The target is a maximum gap near the Fermi level of 2.13 eV for SnSiO4 (Cmmm). A deviation of up to 0.06 eV is acceptable. We change the share of O replaced by N and calculate with r2SCAN in VASP 6.6.1. Only the following settings can be chosen for a run: 0, 6.25, 12.5 and 25 %.

The first run is at 25 %. It gives 1.87 eV. A result that is too low at the outermost setting leaves only one direction open. The subsequent run therefore used 12.5 %, for which the value was 1.90 eV. We are getting closer. To reach the target, we go further, to 6.25 %. This yields 2.11 eV. This result is within the tolerance. No more runs are needed.

Here are all the runs from this text, one per row, in the order they were made.

| share replaced (%) | max. gap near the Fermi level (eV) |
|---|---|
| 25 | 1.87 |
| 12.5 | 1.90 |
| 6.25 | 2.11 |